# W2SeS3 (P-3m1): reaching a target volume per atom by varying the biaxial strain in the (0001) plane

Here I looked for the biaxial strain in the (0001) plane that gives W2SeS3 (P-3m1) a volume per atom of 18.37 Å³, allowing a deviation of 0.05 Å³. All runs used PBE+D3(BJ) in GPAW. Keep in mind that we can only run the calculations at -1.2, 0, +1.2 and +2.4 %, so the answer has to be one of those settings.

Starting at 0 %, the value is 17.98 Å³.

The current result is too low, and stretching a crystal usually gives it more volume. Putting those two together, the next setting to try was +2.4 %. It gave 18.70 Å³.

Drawing a straight line through the last two results puts the target at roughly +1.3 %. The closest setting I could use is +1.2 %, and it gives 18.34 Å³.

That is within the tolerance, so the search stops here.